Using PBEsol in VASP 6.6.1, runs at several settings of biaxial strain in the (11-20) plane are made until the band gap of GaAlN2 (P3m1) lies within 0.020 eV of 2.654 eV. Results can be obtained for -1, 0, +1 and +2 %, and for no other settings.

The first run, at 0 %, gives 2.839 eV.

One run cannot tell which way lowers the value, so the next is at +1 %. It gives 2.653 eV.

Here the result meets the target of 2.654 eV within the tolerance, and the search is finished.